Formation energy among crystals of space group Pmc2_1 that contain phosphorus

The task is to find, among 9 crystals of space group Pmc2_1 that contain phosphorus, one with a formation energy of -0.52 eV/atom, within 0.01 eV/atom. Candidates are calculated one by one with PBE in Quantum ESPRESSO.

The mean atomic mass is known for every candidate. It is given below:

```
candidate,mean atomic mass (u)
MnRuP2,54
GaInP2,62
Ga2AsP,61
Al2PN,25
Al2AsP,40
GaInAsP,73
AuPTeI,121
Ru2AsP,77
AlGaPN,35
```

We rely on a trend seen in crystals of space group Pmc2_1 that contain phosphorus. There, the formation energy is mostly higher when the mean atomic mass is higher. The trend applies only to crystals of space group Pmc2_1 that contain phosphorus.

The search begins with AuPTeI. The result is 0.00 eV/atom.

Since the result is too high, the next choice is MnRuP2, with a lower mean atomic mass of 54 u. The calculation gives -0.60 eV/atom.

The last two results, joined by a straight line, suggest a mean atomic mass of about 63 u. Next is GaInP2, whose mean atomic mass of 62 u comes nearest. It gives -0.31 eV/atom.

By a linear estimate, the target corresponds to a mean atomic mass of about 56 u. Among those left, Ga2AsP (61 u) is closest. The calculation gives -0.37 eV/atom.

The search ends without a match. The results so far and the search rule place the wanted mean atomic mass between 54 u and 61 u. None of the untried candidates falls in that range. The closest result was -0.60 eV/atom, for MnRuP2.